The task is to find the strain along [0001] under uniaxial stress that brings the band gap of SiC (P3m1) to 2.79 eV, within 0.01 eV, using HSE06@PBE in GPAW 26.7.0. For the structures, we used ones already relaxed with PBEsol, a separate method from the one used here. The runs available to us cover 0, +1.5, +3 and +4.5 %, and nothing in between.

The first run, at 0 %, gives 2.92 eV. Look at where we started: an end of the range, and the value was already too high. Only one direction is left, so we go to +1.5 %, which gives 2.86 eV. From a linear estimate based on the last two runs, the target should be near +3.2 %, so the next run is at +3 %, the nearest available, giving 2.79 eV. Here the result is inside the tolerance, and the search is done after three runs.